This search concerns Mo4Te7Se (P3m1). We want its minimum direct gap to come to 0.70 eV, within 0.01 eV, by choosing the biaxial strain in the (0001) plane. Each setting is calculated with LDA in Elk. These calculations start from structures relaxed with r2SCAN+rVV10. Only a fixed set of settings is available. These are -3.6, -2.4, -1.2 and 0 %.

A first run at 0 % gives 0.60 eV. The first run used the setting at one end of the range, and its result was too low. Only settings on one side of it are left. The next run uses -1.2 %. It gives 0.70 eV. The tolerance is met. The search took two runs in total.